A crystal with a set band gap among crystals of space group P31m that contain tin

Which of 8 crystals of space group P31m that contain tin has a band gap of 0.34 eV, within 0.08 eV? The band gap is calculated for one candidate at a time, with LDA in CP2K. The mean nearest-neighbour distance of each candidate is known from earlier calculations. The table below lists them.

```
candidate,mean nearest-neighbour distance (Å)
Ge2SnPb3P6,2.4154
GeSn2Pb3P6,2.4469
Ge5SnC6,1.9636
Si5SnC6,1.8888
SiGe5Sn3C9,1.9555
Si2GeSn,2.4050
Si5GeSn3C9,1.9055
Si3Ge6SnPb2,2.4718
```

For crystals of space group P31m that contain tin, earlier results link mean nearest-neighbour distance and band gap. A larger mean nearest-neighbour distance mostly means a smaller band gap. The next candidate is chosen on that basis.

Candidate 1 is Si5GeSn3C9. The calculated band gap is 0.91 eV. That is too high. Next comes a crystal with a larger mean nearest-neighbour distance: Ge5SnC6, at 1.9636 Å. It gives 2.49 eV. The rule of thumb fails for Ge5SnC6. Other factors besides the mean nearest-neighbour distance matter. The search continues. Being above the target, this points to a crystal with a larger mean nearest-neighbour distance, and Si3Ge6SnPb2, at 2.4718 Å, yields 0.00 eV. By a straight line through the last two points, the target lies at a mean nearest-neighbour distance of about 2.4024 Å. The next pick is Si2GeSn (2.4050 Å), which gives 0.30 eV. This crystal fits. The search is complete after four runs.